For Ge3Sn3N8 (P-6), we look for the share of Sn replaced by Si at which the mean nearest-neighbour distance equals 1.81 Å within a tolerance of 0.01 Å. The answer is found by running PET-OMat-S calculations in UPET at several settings. Because runs are possible only at 0, 33.3, 66.7 and 100 %, any setting outside this list lies beyond what the data set can address.

Starting at 0 %, the value obtained is 1.92 Å.

The search began at one end of the settings, where the result turned out too high. Only one direction was left open after that, and the following run, at 66.7 %, gave 1.81 Å.

This meets the target of 1.81 Å within the tolerance, and the search stopped after two runs in total.